This section identifies which of 12 crystals of space group P3m1 has a shear modulus of 141.9 GPa, within 1.0 GPa. The shear modulus is calculated for one candidate at a time with PET-OMat-S+D3(BJ) in UPET 0.3.1.

Values of mean nearest-neighbour distance for the candidates, obtained in earlier calculations, are collected in the table below.

```json
[
  {"candidate": "Al2In2Se3S", "mean nearest-neighbour distance (Å)": 2.528},
  {"candidate": "Al3Ga3As5P", "mean nearest-neighbour distance (Å)": 2.431},
  {"candidate": "GaIn3Te2S2", "mean nearest-neighbour distance (Å)": 2.654},
  {"candidate": "MgCd2Te2Se", "mean nearest-neighbour distance (Å)": 2.697},
  {"candidate": "AlBN2", "mean nearest-neighbour distance (Å)": 1.640},
  {"candidate": "ZnBeTeSe", "mean nearest-neighbour distance (Å)": 2.328},
  {"candidate": "ZnCdTe2", "mean nearest-neighbour distance (Å)": 2.704},
  {"candidate": "Hf2Se3S", "mean nearest-neighbour distance (Å)": 2.625},
  {"candidate": "Ga2InSb3", "mean nearest-neighbour distance (Å)": 2.683},
  {"candidate": "ZnPbI4", "mean nearest-neighbour distance (Å)": 3.044},
  {"candidate": "Cd2HgSe3", "mean nearest-neighbour distance (Å)": 2.657},
  {"candidate": "Ga5InBi3As3", "mean nearest-neighbour distance (Å)": 2.586}
]
```

In earlier work on crystals of space group P3m1, crystals with a larger mean nearest-neighbour distance were mostly found to have a lower shear modulus. The search uses this tendency to select candidates.

The initial calculation, for MgCd2Te2Se, yields 12.5 GPa. The value lies below the target. The search therefore moves to AlBN2, with a smaller mean nearest-neighbour distance of 1.640 Å, and obtains 141.7 GPa. AlBN2 meets the target with 141.7 GPa, after two runs.